Sought is the number of layers at which Zr2HfSe6 (R-3) has an electron affinity of 5.13 eV, within 0.01 eV. Calculations with PBE in CP2K 2026.2 are used. All structures had been relaxed with r2SCAN+D3(BJ) before the values were calculated. Only 1, 2, 3 and 4 layers are supported as settings for new runs.

A first run is made at 2 layers, giving 5.18 eV. This is too high, and the direction is not yet known, so a second run is made at 3 layers. It gives 5.21 eV.

The last step went the wrong way, so 1 layer, on the other side, is tried next. It gives 5.13 eV. Since the target is reached within the tolerance, the search is complete.